Target electron affinity among films that contain aluminium

A crystal with an electron affinity of 4.3 eV, within 0.1 eV, is sought among 10 films that contain aluminium. One candidate at a time is calculated with PBE in SIESTA. Before these calculations, the structures were relaxed with LDA.

For each candidate, the band gap has been calculated before. These values are summarised in the table that follows.

```
candidate          crystal structure    film  band gap (eV)
ScAlN2(11-20)                  P-6m2   5.2 Å          1.126
AlIn4As2P3(11-20)                R3m   8.2 Å          1.287
ScZnAlO4(11-20)                  R3m   6.4 Å          3.421
Al4InSbAs4(010)                 Imm2   8.2 Å          0.854
Al3BAs4(11-20)                   R3m   9.6 Å          0.489
AlGa4As3P2(11-20)                R3m   7.8 Å          1.089
Sc2AlIn3N6(010)                 C2/m  14.3 Å          0.657
Ga3AlAs4(010)                     Cm   7.9 Å          1.547
AlInSbAs(11-20)                 P3m1   8.5 Å          1.087
ScAlO3(11-20)                    R3c  10.1 Å          3.983
```

Earlier results are available for films that contain aluminium. They show that the electron affinity mostly falls as the band gap rises, so a larger band gap points to a smaller electron affinity. This guides the selection.

The first calculation, for AlGa4As3P2(11-20), gives 4.0 eV. Since the value is too low, Al3BAs4(11-20) is taken next for its smaller band gap of 0.489 eV. The result is 4.3 eV. This crystal meets the target within the tolerance. The search is complete.